Among 9 crystals of the CsCl type, which one comes to a maximum atomic spin moment of 6.76 μB, within 0.20 μB? To find out, PBEsol calculations are run in VASP 6.6.1, one crystal at a time.

The table below collects the volume per atom for every candidate, as found in earlier calculations.

```json
[
  {"candidate": "FeAg", "volume per atom (Å³)": 14.385},
  {"candidate": "CrFe", "volume per atom (Å³)": 10.818},
  {"candidate": "MnAg", "volume per atom (Å³)": 15.757},
  {"candidate": "RhRu", "volume per atom (Å³)": 13.832},
  {"candidate": "TaFe", "volume per atom (Å³)": 13.876},
  {"candidate": "GdIn", "volume per atom (Å³)": 26.247},
  {"candidate": "CuRh", "volume per atom (Å³)": 12.594},
  {"candidate": "MnHg", "volume per atom (Å³)": 17.222},
  {"candidate": "GdAg", "volume per atom (Å³)": 23.544}
]
```

To choose among the candidates, we use what earlier results show for crystals of the CsCl type: a larger volume per atom mostly comes with a larger maximum atomic spin moment.

Candidate 1 is MnAg. The calculation gives 3.84 μB.

That is below the target, so the next candidate has a larger volume per atom: GdAg, at 23.544 Å³. It gives 6.83 μB.

This crystal is the one that was looked for, so the search stops here.